The task was to find which of 15 crystals that contain oxygen has a density of 5.302 g/cm³, within 0.090 g/cm³. The density was calculated for one candidate at a time with AM05 in SIESTA 5.4.2.

The table below gives the known mean atomic mass for every candidate.

```json
[
  {"candidate": "AlIn2Cu3O6", "structure": "C2/m", "mean atomic mass (u)": 45.3},
  {"candidate": "MgSnBi2O6", "structure": "R3", "mean atomic mass (u)": 65.7},
  {"candidate": "ZrSi3O8", "structure": "P3m1", "mean atomic mass (u)": 25.3},
  {"candidate": "LaLuNb2O8", "structure": "I-4", "mean atomic mass (u)": 52.3},
  {"candidate": "Zn3CdO4", "structure": "P3m1", "mean atomic mass (u)": 46.6},
  {"candidate": "BaCaRu2O6", "structure": "Imm2", "mean atomic mass (u)": 47.6},
  {"candidate": "Li3Zn2SbO6", "structure": "C2/m", "mean atomic mass (u)": 30.8},
  {"candidate": "In2CdSiO6", "structure": "R-3", "mean atomic mass (u)": 46.6},
  {"candidate": "Y2TaNbO8", "structure": "Immm", "mean atomic mass (u)": 48.3},
  {"candidate": "YAlO3", "structure": "R-3", "mean atomic mass (u)": 32.8},
  {"candidate": "CdSiO3", "structure": "R32", "mean atomic mass (u)": 37.7},
  {"candidate": "Sr2GaAgO4", "structure": "P4/mmm", "mean atomic mass (u)": 52.1},
  {"candidate": "CaSn2PbO6", "structure": "P4/mmm", "mean atomic mass (u)": 58.1},
  {"candidate": "NbSiO4", "structure": "Cmmm", "mean atomic mass (u)": 30.8},
  {"candidate": "LuScP2O8", "structure": "I-4m2", "mean atomic mass (u)": 34.2}
]
```

Among crystals that contain oxygen, earlier data showed mean atomic mass and density mostly rising together: a higher mean atomic mass usually meant a higher density. Candidates were picked accordingly.

CaSn2PbO6 was calculated first. Its density came out at 7.098 g/cm³. With the result too high, the search moved to a lower mean atomic mass: Zn3CdO4 (46.6 u), which gave 6.069 g/cm³. Drawing a straight line through the last two points gave a mean atomic mass of about 38.0 u. CdSiO3, with 37.7 u, was nearest among those left and yielded 6.063 g/cm³. Since the value exceeded the target, NbSiO4 was chosen for its lower mean atomic mass of 30.8 u. The result was 5.281 g/cm³. This crystal fulfilled the target, 5.302 g/cm³, and the search ended after four runs.